At which strain along [110] under uniaxial stress does the density of Rh (fcc) reach 12.498 g/cm³, within 0.010 g/cm³? Calculations with r2SCAN in the unnamed code answer this. Runs can be performed at -1, 0, +1 and +2 % and at no other setting.

First run: 0 %, with 12.461 g/cm³.

With the value too low and given that stretching a crystal usually lowers its density, the next run uses -1 %. It gives 12.527 g/cm³. The search ends without a match. Settings -1 % and 0 % are neighbours whose results bracket 12.498 g/cm³, yet both fall outside the tolerance. Closest is -1 %, at 12.527 g/cm³, and a straight line between the two results meets the target near -0.6 %.